**Screening crystals that contain tellurium for a target density**

The task is to identify, among 9 crystals that contain tellurium, a crystal whose density equals 5.4 g/cm³ within 0.1 g/cm³. Calculations are performed with r2SCAN in VASP for one candidate at a time. To guide the search, we use the mean atomic mass, which is known for each candidate and is shown below.

| candidate | mean atomic mass (u) |
|---|---|
| SnBi2Te4 (I-4m2) | 149.6 |
| CuSbTe2 (R-3m) | 110.1 |
| Ge2Sn6Te2Se5S (Pm) | 96.2 |
| NaSbTeSe (P2/m) | 87.8 |
| CdCu2SnTe4 (I-42m) | 108.6 |
| Mg3Zn2CdTe6 (P31m) | 90.1 |
| Zn3Be2TeS4 (R3m) | 47.0 |
| Hg6TeSeS4 (P3m1) | 128.2 |
| GaInTe3 (P6_3/mmc) | 113.5 |

The choice of candidate follows a trend seen in earlier results for crystals that contain tellurium: where the mean atomic mass is higher, the density is mostly higher as well.

1. The first candidate is CdCu2SnTe4, for which the density comes out as 6.0 g/cm³.
2. This is too high, so the next candidate should have a lower mean atomic mass. We choose Ge2Sn6Te2Se5S, whose mean atomic mass is 96.2 u, and obtain 5.6 g/cm³.
3. The straight line through the last two results hits the target near 90.0 u in mean atomic mass. Of the crystals left, Mg3Zn2CdTe6 is nearest, with 90.1 u. It comes out at 4.7 g/cm³.

With the target set at 5.4 g/cm³, the computed values and the rule behind the search indicate that the crystal sought should have a mean atomic mass somewhere between 90.1 u and 96.2 u. None of the untried candidates lies in that range, so the search ends after three runs. The result that came nearest was 5.6 g/cm³, obtained for Ge2Sn6Te2Se5S.